Which of 11 crystals of space group Imm2 has a volume per atom of 13.32 Å³, within 0.70 Å³? Candidates are calculated one by one with PBE in CP2K. Candidates with their known mean atomic mass:

| candidate | mean atomic mass (u) |
|---|---|
| Mg2SiH2O5 | 15.87 |
| Al2Ga3Sb4P | 78.11 |
| BaCaSn2O6 | 51.08 |
| Ga5Sb2As2P | 77.30 |
| SrAl2Ga2 | 56.21 |
| Al2Ga3Sb4N | 76.42 |
| Ta3Nb3As2P4 | 91.28 |
| Zn3Cd4Te7 | 109.93 |
| Lu3CoPt2Bi3 | 177.88 |
| AlGa3InSb5 | 95.98 |
| Al4GaAs5 | 55.23 |

Guide for the selection: in earlier results for crystals of space group Imm2, mean atomic masses and volumes per atom mostly rise together.

Al4GaAs5 is run first and gives 23.75 Å³.

This is too high, so a crystal with a lower mean atomic mass comes next: Mg2SiH2O5, whose mean atomic mass is 15.87 u. It gives 12.17 Å³.

This lies below the target. A crystal with a higher mean atomic mass is tried next: BaCaSn2O6, at 51.08 u. The result is 14.27 Å³.

After three runs, the search stops here. The trend in the results and the search rule place the wanted mean atomic mass between 15.87 u and 51.08 u, and no untried crystal has a value there. The nearest was BaCaSn2O6's, at 14.27 Å³.